**Selecting from crystals of two elements by bulk modulus**

Among 14 crystals of two elements, we seek a bulk modulus of 56.0 GPa, allowing a deviation of 5.0 GPa. Calculations with PBEsol+D3(BJ) in GPAW 26.7.0 proceed one candidate at a time. The starting point is the mean nearest-neighbour distance of each candidate, which earlier calculations supply as follows.

```
candidate,mean nearest-neighbour distance (Å)
GaBi (zinc blende),2.71
Al2Au (antifluorite),2.58
ZnO (zinc blende),1.96
ZnO (rock salt),2.12
Li2S (P6_3/mmc),2.27
SrHg (CsCl type),3.34
ZnSe (zinc blende),2.42
TeO2 (rutile),2.14
ZnTe (zinc blende),2.59
CaHg (CsCl type),3.17
MgO (rock salt),2.09
ZnS (zinc blende),2.30
GaSb (zinc blende),2.62
BaHg (CsCl type),3.48
```

The choice of the next candidate follows a trend seen in earlier results for crystals of two elements: a larger mean nearest-neighbour distance mostly comes with a lower bulk modulus.

The search starts with TeO2. Its bulk modulus is 166.1 GPa.

Too high a value calls for a larger mean nearest-neighbour distance. With 3.17 Å, CaHg fits, and its calculation yields 49.4 GPa.

This result is too low, so we turn to a crystal with a smaller mean nearest-neighbour distance: GaBi, whose mean nearest-neighbour distance is 2.71 Å. It gives 47.3 GPa.

The rule of thumb fails for GaBi, whose result lies further from the target. The mean nearest-neighbour distance therefore does not determine everything, and we carry on. We are below the target and move to GaSb, whose mean nearest-neighbour distance of 2.62 Å is smaller. This gives 57.7 GPa.

Here the result agrees with the target of 56.0 GPa, which identifies this crystal as the one sought.